Target: a density of 7.827 g/cm³ (within 0.030 g/cm³) for CaRh2 (cubic Laves). The pressure is varied and each setting is calculated with PBE in the unnamed code. The answer is limited to the computed settings, which are 0, 2.5, 5, 7.5 and 10 GPa.

At 2.5 GPa, the starting point, the result is 7.697 g/cm³. The last result is too low. As pressure raises the density, the next candidate is 5 GPa, whose run gives 7.834 g/cm³. This is within the tolerance of the target, and the search ends after two runs. Interpolating between runs gives about 4.87 GPa for exactly 7.827 g/cm³.